The biaxial strain in the (001) plane is varied until the mean nearest-neighbour distance of CaCl2 (fluorite) comes to 2.916 Å, within 0.002 Å. The runs use PBEsol in Quantum ESPRESSO. Only 0, +1, +2 and +3 % are possible as settings for the runs.

The search starts at 0 %. The result is 2.868 Å. The current result is too low, and stretching a crystal usually moves its atoms apart. The search therefore continues with +2 %, which gives 2.900 Å. Drawing a straight line through the last two results puts the target near +3.0 %. The next run is at +3 %, the nearest setting available, and gives 2.917 Å. That lies within the tolerance around the target of 2.916 Å. The search stops here.